Which of 10 crystals of space group P4/mmm has an elastic constant C12 of 129 GPa, within 6 GPa? Candidates are calculated one after another with optB88-vdW in SIESTA 5.4.2. Below, the formation energy of each candidate is given as found in earlier calculations.

| candidate | formation energy (eV/atom) |
|---|---|
| ZrHfN2 | −2.1787 |
| Li2PbAsN | −0.2074 |
| SrCuO2 | −2.0579 |
| La2PN | −1.4215 |
| ReTcO6 | −1.7840 |
| Li5AgSO2 | −1.5985 |
| SrZnO2 | −2.3116 |
| Y2PN | −1.6673 |
| Rb2Sn2O5 | −1.6302 |
| ZrTiN2 | −2.1433 |

Earlier results for crystals of space group P4/mmm show that those with a higher formation energy mostly have a lower elastic constant C12. This guides the choice among the candidates. The search opens with La2PN, whose elastic constant C12 comes out as 58 GPa. Since the result falls short of the target, SrCuO2 follows, its formation energy being lower at −2.0579 eV/atom. The result is 117 GPa. Linear estimate: a formation energy near −2.1873 eV/atom. The closest remaining candidate is ZrHfN2, at −2.1787 eV/atom, with a result of 204 GPa. With the result too high, ZrTiN2 is chosen for its higher formation energy of −2.1433 eV/atom. It returns 189 GPa. For a target of 129 GPa, the results and the search rule narrow the formation energy to the range from −2.1433 eV/atom to −2.0579 eV/atom. No remaining candidate lies in that range. The nearest value found belongs to SrCuO2: 117 GPa.